Locating a crystal of specified band gap among crystals of space group R3m that contain arsenic

Among 9 crystals of space group R3m that contain arsenic, one is sought whose band gap lies within 0.1 eV of 1.0 eV. The band gap is obtained candidate by candidate from PBE0 calculations in VASP. The crystal structures had previously been relaxed with r2SCAN.

The known mean atomic masses of the candidates are as follows.

| candidate | mean atomic mass (u) |
|---|---|
| Al2In3As3P2 | 69 |
| AlBAsN | 32 |
| GaBAs2 | 58 |
| GaInAs2 | 84 |
| Al2Ga2Sb3As | 79 |
| AlGaIn3As5 | 82 |
| CuSiAsS | 50 |
| AlInAs2 | 73 |
| NaAsCO | 31 |

Earlier results for crystals of space group R3m that contain arsenic show that those with a higher mean atomic mass mostly have a smaller band gap. This guides the choice of candidate.

For NaAsCO, the first candidate, the band gap comes out at 4.3 eV. The result exceeds the target. The next candidate is therefore GaInAs2, whose mean atomic mass is higher at 84 u, and it yields 1.1 eV. That result is within the tolerance, and this crystal is therefore the one sought.